Runs with PET-OMat-S in UPET determine at which biaxial strain in the (001) plane the maximum zone-centre phonon frequency without LO shift of Al2CoO4 (spinel) comes to 743.3 cm⁻¹, within 2.0 cm⁻¹. Runs can be made at 0, +1.2, +2.4 and +3.6 % and at no other settings.

We start at +1.2 % and obtain 734.8 cm⁻¹. This is too low, and one run does not show which way to go. A second run at +2.4 % gives 725.0 cm⁻¹.

The last two runs, joined by a straight line, point to about +0.2 %. The nearest setting, 0 %, gives 744.2 cm⁻¹. This lies within the tolerance, and the search is complete.